Among 10 crystals that contain silicon, which one has an effective hole mass close to 2.1 mₑ? We accept anything within 0.1 mₑ. Each run is a TASK calculation in VASP 6.6.1. The structures were relaxed beforehand. That was done with HSE06. We start from what earlier calculations give us. That is the band gap of every candidate, listed below.

| candidate | band gap (eV) |
|---|---|
| BeCdSi2As4 (I-4) | 1.9 |
| ZnAlGaSiAs4 (I-4) | 2.2 |
| ZnCdSi2As4 (I-4) | 2.0 |
| Si3N4 (P6_3/m) | 6.0 |
| ZnAl2SiAs4 (I-42m) | 2.2 |
| Si5SnN8 (Pm) | 4.4 |
| Hf3Si3N8 (C2) | 2.8 |
| SiC (P6_3mc) | 3.0 |
| ZnGa2SiAs4 (I-42m) | 1.7 |
| Si2N2O (Cmc2_1) | 7.4 |

Here is a rule of thumb for crystals that contain silicon. When the band gap is larger, the effective hole mass is mostly larger, too. Earlier results support this, and we use it to choose.

We calculate Si3N4 first and get 1.0 mₑ. That is too low. So we want a crystal whose band gap is larger. We take Si2N2O, with a band gap of 7.4 eV. It gives 2.1 mₑ. This meets 2.1 mₑ within the tolerance. So the search has found its crystal.